**The pressure at which Cs2InAgBr6 (Fm-3m) reaches the wanted volume per atom**

To find the pressure that gives Cs2InAgBr6 (Fm-3m) a volume per atom of 29.077 Å³ (within 0.200 Å³), I ran VASP 6.6.1 with PBEsol at several settings. We can only run it at 0, 1.5, 3, 4.5 and 6 GPa.

The first run, at 0 GPa, gave 32.510 Å³.

The value is too high. From physics, pressure lowers the volume per atom. So the next run uses 1.5 GPa. The result is 31.051 Å³.

A linear estimate from the last two runs puts the target near 3.5 GPa. I used 3 GPa, the closest setting available. The result was 29.932 Å³.

A straight line through the two latest results hits the target near 4.1 GPa. The nearest setting is 4.5 GPa, and there the result was 29.002 Å³.

This lies within the tolerance of the target. The search took four runs.